Among 15 crystals that contain tantalum, one with a Young's modulus of 336.4 GPa is sought, within 10.0 GPa. The candidates are calculated one by one with SevenNet-0 in SevenNet 0.13.0. Previously calculated values of the volume per atom are shown below. Each row is one candidate.

| candidate | structure | volume per atom (Å³) |
|---|---|---|
| Ta3Mo2 | R-3m | 17.22 |
| TaNbC2 | Fd-3m | 11.34 |
| TaSn2BiO6 | R-3 | 15.30 |
| ZrTaC | R3m | 15.42 |
| TaNbC2 | Imma | 11.34 |
| SrCaTa2O6 | P4/mmm | 13.27 |
| TaNbCo4 | Pmma | 12.76 |
| Ta3WMo2 | Amm2 | 17.07 |
| Ta2NbCN2 | P3m1 | 11.29 |
| TaSiC2 | P-4m2 | 12.28 |
| TaVCdO6 | Cm | 13.12 |
| TaSi2C3 | P3m1 | 11.66 |
| Li2TaNbSe6 | R3 | 22.72 |
| Ta6CN2 | P312 | 13.73 |
| TaB2 | P6_3/mmc | 9.87 |

For crystals that contain tantalum, earlier data link volume per atom and Young's modulus in opposite directions. A larger volume per atom mostly comes with a lower Young's modulus. The search follows this link. The first candidate is TaVCdO6. Its Young's modulus comes out as 103.9 GPa. The last result is too low. A smaller volume per atom should help, so TaB2 (9.87 Å³) is calculated. It gives 335.7 GPa. The search is complete after two runs. This crystal meets the target.